A search over pressure for a given change in volume per atom in HfO2 (Pca2_1)

To see at which pressure HfO2 (Pca2_1) attains a change in volume per atom of -2.967 %, within 0.100 %, we run a sequence of calculations with PBEsol in VASP. We should keep in mind that runs can only be made at the following settings: 2.5, 5, 7.5 and 10 GPa.

At 2.5 GPa, the starting point, the result is -1.035 %.

With the first run at one end of the range and its value too high, there is only one direction left to search. 5 GPa comes next and yields -2.050 %.

Treating the last two runs as lying on a straight line, the target falls at about 7.3 GPa. At 7.5 GPa, the nearest available setting, we find -3.021 %.

That lies within the tolerance of the target, so the search ends here.